The aim is to find the biaxial strain in the (001) plane that brings the density of CuAg2Sn (P2_1/m) to 9.47 g/cm³, within 0.01 g/cm³. This is done by a sequence of calculations with r2SCAN in the unnamed plane-wave code. The settings open to calculation are restricted to 0, +1, +2 and +3 %.

The search is begun at 0 %, where 9.54 g/cm³ is obtained. The value obtained so far is too high. Since stretching a crystal usually lowers its density, the next run is made at +2 %, which gives 9.47 g/cm³. This value lies within the tolerance of the target, so the search is concluded after two runs.